### Search over the share of Al replaced by Ga for a target density of Al2O3 (C2/m)

I wanted to know at which share of Al replaced by Ga the density of Al2O3 (C2/m) would come to 6.0 g/cm³, within 0.1 g/cm³. This was worked out with PET-OMAD-S+D3(BJ) calculations in UPET 0.3.1. Calculations could be done only for the settings 0, 25, 50, 75 and 100 %, and no values between or beyond these were available.

The first run, at 25 %, gave 4.3 g/cm³. The value was below the target. Since one run could not show the direction, a second run was made at 75 %, which gave 5.5 g/cm³. A linear estimate from the last two runs put the target at about 96 %. The closest setting available was 100 %, and the run there gave 6.0 g/cm³. The result was within the tolerance, and the search ended here after three runs.